### A target minimum direct gap among crystals that contain tin

This section looks for a crystal among 8 crystals that contain tin whose minimum direct gap is 2.51 eV, within 0.08 eV. Candidates are calculated one after another with PBE in GPAW 26.7.0. For each candidate, the formation energy is already known from earlier calculations:

\begin{tabular}{lrr}
\hline
candidate & structure & formation energy (eV/atom) \\
\hline
BaSnO3 & R32 & -1.947 \\
BaSrSnPbO6 & I-4 & -1.924 \\
Ge3Sn2Te5 & C2/m & -0.149 \\
SiGe2SnO8 & Immm & -1.777 \\
SrSnS3 & Pnma & -1.031 \\
MgSn3O4 & Cm & -1.531 \\
Sr2HfSnO6 & I4/m & -2.773 \\
SnSiO4 & F222 & -1.967 \\
\hline
\end{tabular}

Within crystals that contain tin, earlier results point to a smaller minimum direct gap for those with a higher formation energy, in most cases. This serves as a guide in the search. First in line is MgSn3O4, with a minimum direct gap of 1.30 eV. With the result too low, SnSiO4 follows, having a lower formation energy of −1.967 eV/atom. It gives 2.52 eV. The search ends here, since this crystal meets the target of 2.51 eV.